### Screening crystals of three elements for a chosen minimum direct gap

The question is which of 16 crystals of three elements has a minimum direct gap of 3.9 eV within 0.2 eV. To answer it, we calculate the minimum direct gap with HSE06 in VASP 6.6.1, taking the candidates one by one. The starting point for these calculations was a set of structures already relaxed with r2SCAN.

The mean atomic mass of each candidate is known beforehand and is listed below.

\begin{tabular}{lrr}
\hline
candidate & structure & mean atomic mass (u) \\
\hline
AlIn5As6 & P3m1 & 87.6 \\
YSc5N6 & C2/m & 33.1 \\
HfTi3O8 & Pmmm & 37.5 \\
MgHfSe3 & R-3 & 87.9 \\
Bi2SeO2 & I4/mmm & 105.8 \\
Hf2N2O & C2/c & 80.2 \\
La4NiO8 & Cmmm & 57.1 \\
LaAlO3 & R-3c & 42.8 \\
AlB2N3 & Imm2 & 15.1 \\
MgZn3O4 & Pmc2\_1 & 35.6 \\
Ca3SeS2 & P-3m1 & 43.9 \\
Tl2SnBr6 & Fm-3m & 111.9 \\
Al5GaN6 & P-6m2 & 24.1 \\
LaYO3 & P3m1 & 55.2 \\
ScAuTe2 & P-3m1 & 124.3 \\
Y2Si2S7 & C2/m & 41.7 \\
\hline
\end{tabular}

Since earlier results for crystals of three elements mostly pair a higher mean atomic mass with a smaller minimum direct gap, we can use the mean atomic mass to steer the search among these candidates. Beginning with Hf2N2O, we find a minimum direct gap of 3.3 eV. To raise the result, a candidate with a lower mean atomic mass is selected: La4NiO8 (57.1 u), giving 2.1 eV. Contrary to the rule of thumb, La4NiO8 took us further from the target, which shows that the mean atomic mass does not decide everything. The search goes on. Since the value is too low, the search turns to a lower mean atomic mass, choosing AlB2N3 (15.1 u). It gives 4.8 eV. A linear estimate from the last two results places the target near a mean atomic mass of 29.1 u. Among those left, YSc5N6 comes closest with 33.1 u, and the calculation gives 1.3 eV. By a linear estimate from the last two results, the target should lie at a mean atomic mass of about 19.7 u. The candidate left that comes nearest is Al5GaN6, with 24.1 u, and its result is 4.1 eV. The result lies close enough to the target of 3.9 eV, and this crystal is therefore the one sought.